### Search among crystals of space group Amm2 for a given minimum optical phonon frequency

Which of 8 crystals of space group Amm2 has a minimum optical phonon frequency of 224.65 cm⁻¹, within 7.00 cm⁻¹? The minimum optical phonon frequency is calculated for one candidate at a time with PET-OMat-S in UPET 0.3.1.

The bulk modulus of each candidate is known from earlier calculations and is listed below.

```
candidate   bulk modulus (GPa)
MnCoB2                     246
Mn3Ni3Ge2                   93
TiCrH                      169
TiTaAl4                    119
HfTiSi4                    128
ZrTaNbN3                   296
La2Ga4FeNi                  74
Al2In2BiP3                  56
```

In earlier results for crystals of space group Amm2, those with a higher bulk modulus have mostly shown a higher minimum optical phonon frequency. The search makes use of this.

1. Mn3Ni3Ge2 is taken first. Its minimum optical phonon frequency is 94.67 cm⁻¹.
2. The result falls short of the target. The next candidate is therefore MnCoB2, whose bulk modulus is higher at 246 GPa, and it yields 226.16 cm⁻¹.

As the value meets the target of 224.65 cm⁻¹ within the tolerance, the search ends with this crystal.